Steering the strain normal to the plane of WS2 (P6_3/mmc) with the biaxial strain in the (0001) plane

At what biaxial strain in the (0001) plane does the strain normal to the plane of WS2 (P6_3/mmc) reach -1.8 %, within 0.2 %? Calculations with CHGNet 0.3.0+D3(BJ) in the chgnet package answer the question. Runs were possible at a fixed set of values, namely -2, -1, +1 and +2 %.

The search begins at -2 %, which gives 2.0 %.
So far the value is too high. Physics tells us that a crystal that is stretched in a plane usually gets thinner across it. That points the search toward +1 %. The run there gives -1.0 %.
The last two runs define a straight line. It hits the target at roughly +1.8 %. At +2 %, the nearest setting, the value is -1.8 %.
That is within the tolerance, so the search ends here.